The aim is the biaxial strain in the (100) plane at which the mean nearest-neighbour distance of MgBe3O4 (I-42m) comes to 1.6853 Å, within 0.0005 Å. The runs use r2SCAN in VASP 6.6.1. No setting other than -1.5, -1, -0.5 and 0 % can be run.

A first calculation at 0 % returns 1.6963 Å. The value so far is too high. Since stretching a crystal usually moves its atoms apart, the next run uses -1 %, which gives 1.6890 Å.

A straight line through the last two runs reaches the target at about -1.51 %. The nearest available setting, -1.5 %, gives 1.6853 Å. This is within the tolerance, so the search ends.